## Share of Se replaced by S and the lattice parameter a of Cu2HgSnSe4 (I-42m)

This section records a search for the share of Se replaced by S at which the lattice parameter a of Cu2HgSnSe4 (I-42m) equals 5.670 Å to within 0.010 Å. All runs used HSE06 in VASP. The answer has to come from runs at 0, 25, 50, 75 and 100 %, as I cannot run at any other setting.

A first calculation at 25 % gives 5.808 Å. The value is too high. With a single run the direction is not yet clear, so I tried 0 % next, which gives 5.880 Å. A straight line through the two latest runs points to about 73 %. The nearest available setting is 75 %, where I obtained 5.672 Å. The result meets the target of 5.670 Å within the tolerance, so the search ends after three runs.